At which strain along [11-20] under uniaxial stress does the volume per atom of CdCl2 (R-3m) come to 25.01 Å³, within 0.02 Å³? The question is addressed by calculations with PET-OMat-S+D3(BJ), carried out in UPET 0.3.1. Because the runs were restricted to -2, -1, 0, +1 and +2 %, intermediate settings are not considered here.

The first run, at +2 %, gives 25.38 Å³. It is known that stretching a crystal usually gives it more volume. With the current value too high, the search therefore continues at +1 %, where the result is 25.29 Å³. The last two runs, joined by a straight line, point to roughly −2.1 %. Since −2 % is the nearest setting available, it is calculated next and gives 25.00 Å³. With this value inside the tolerance, no further runs are needed.